Which of 11 crystals of space group P4/mmm has an elastic constant C33 of 324 GPa, within 10 GPa, is determined by calculating the elastic constant C33 of one candidate at a time with SevenNet-0 in SevenNet. Values of mean nearest-neighbour distance for the candidates, as obtained in earlier calculations, are collected below.

\begin{tabular}{lr}
\hline
candidate & mean nearest-neighbour distance (Å) \\
\hline
TaNbPb2O6 & 2.19 \\
SrEuSe2 & 3.12 \\
AlCo2Mo & 2.52 \\
SrZrTi2O6 & 2.09 \\
LaAl2BiO6 & 2.05 \\
HfVN2 & 2.15 \\
Ti2CoCu & 2.58 \\
Ba3TaSn2O9 & 2.24 \\
Hg2TeSe & 2.99 \\
NaCaO2 & 2.39 \\
LiNiO2 & 1.95 \\
\hline
\end{tabular}

Among crystals of space group P4/mmm, a larger mean nearest-neighbour distance has in earlier results mostly gone with a lower elastic constant C33, and the choice is made accordingly.

Starting with LiNiO2, the calculated elastic constant C33 is 358 GPa. The result is too high. The next candidate therefore has a larger mean nearest-neighbour distance: LaAl2BiO6, at 2.05 Å, which gives 332 GPa. With this result the target of 324 GPa is met within the tolerance, and the search among the crystals ends here.